The question is which of 9 cobalt-doped crystals that contain platinum has a change in volume per atom of -1.3 %, within 0.1 %. I calculated candidates one at a time using MACE-MPA-0 in MACE.

From earlier calculations I have the distance to the site's neighbours for every candidate:

```
candidate  crystal structure                                                             defect  mean distance to neighbours (Å)
Al2Pt           antifluorite                                         Co-doped, cell of 24 atoms                             2.44
TiPt                    Pmma                                         Co-doped, cell of 32 atoms                             2.75
NiPtSi                  Imm2  Co-doped, +3% biaxial strain in the (110) plane, cell of 24 atoms                             2.63
Al2CuPt2                P3m1                                         Co-doped, cell of 30 atoms                             2.58
Cu3Pt             Cu3Au type                                         Co-doped, cell of 32 atoms                             2.59
PdPtSi                 I-4m2                                         Co-doped, cell of 24 atoms                             2.39
Al3CuPt                 P3m1                                         Co-doped, cell of 30 atoms                             2.61
MnPt3             Cu3Au type                                         Co-doped, cell of 32 atoms                             2.76
PtMo3                  Pm-3n                                         Co-doped, cell of 32 atoms                             2.75
```

I chose the next candidate using a trend from earlier results for cobalt-doped crystals that contain platinum: where the distance to the site's neighbours is larger, the change in volume per atom is mostly larger as well.

1. The first candidate is Co-doped PtMo3, and its change in volume per atom comes out as -0.8 %.
2. Since the result is above the target, I picked Co-doped Al3CuPt, with a smaller distance to the site's neighbours of 2.61 Å. Its result is -0.6 %.
3. The result for Co-doped Al3CuPt moved away from the target, against the rule of thumb, so distance to the site's neighbours is not all that counts. I continued the search. To bring the value down I chose Co-doped Al2Pt, with a smaller distance to the site's neighbours (2.44 Å). It gives -1.6 %.
4. To bring the value up I chose Co-doped Al2CuPt2, with a larger distance to the site's neighbours (2.58 Å). It gives -1.4 %.

That matches the target of -1.3 % within the tolerance, so this crystal is the one, found after four runs.